This section searches 10 crystals of space group Amm2 that contain arsenic for a minimum optical phonon frequency of 48.0 cm⁻¹, within 2.0 cm⁻¹. Each candidate is calculated in turn with PET-MAD-S 1.6 in UPET. The bulk modulus of each candidate is known from earlier calculations. The table lists these values.

```
candidate,bulk modulus (GPa)
Al4SbAs3,62
GaIn3Sb3As,47
Na4Au2SbAs,26
MgRu6As2P2,200
TaWMoAs3,179
In3TlAs3P,56
Al4Sb3As,54
Al2Ga2SbAs3,63
Al4As3P,70
In3BiAs3P,52
```

For crystals of space group Amm2 that contain arsenic, earlier results link bulk modulus and minimum optical phonon frequency. A higher value of one mostly comes with a higher value of the other. The choice of candidates follows this.

A first calculation for GaIn3Sb3As yields a minimum optical phonon frequency of 36.0 cm⁻¹. This is below the target. The next crystal is Al4As3P, whose bulk modulus of 70 GPa is higher. It gives 75.9 cm⁻¹. The straight line through the last two results points to a bulk modulus of about 54 GPa. The next candidate is Al4Sb3As, at 54 GPa. Its value is 46.6 cm⁻¹. The result for Al4Sb3As is 46.6 cm⁻¹. This meets the target.